# Finding the strain along [111] under uniaxial stress that gives SiC (zinc blende) a chosen band gap

At which strain along [111] under uniaxial stress does the band gap of SiC (zinc blende) reach 2.20 eV, within 0.01 eV? Calculations with HSE06 in VASP answer this. The structures were relaxed beforehand with PBEsol. The choice is limited to 0, +1.5, +3 and +4.5 %, since runs are possible only there.

At 0 %, the first run gives 2.25 eV.

At the first setting, which lies at one end of those available, the value is too high. It follows that the next candidate is +3 %. This run gives 2.14 eV.

A straight line through the last two runs reaches the target at about +1.4 %. The nearest available setting, +1.5 %, gives 2.20 eV.

That lies close enough to the target of 2.20 eV, and the search stops here.

All runs described above are collected here in order.

| strain (%) | band gap (eV) |
|---|---|
| 0 | 2.25 |
| 3 | 2.14 |
| 1.5 | 2.20 |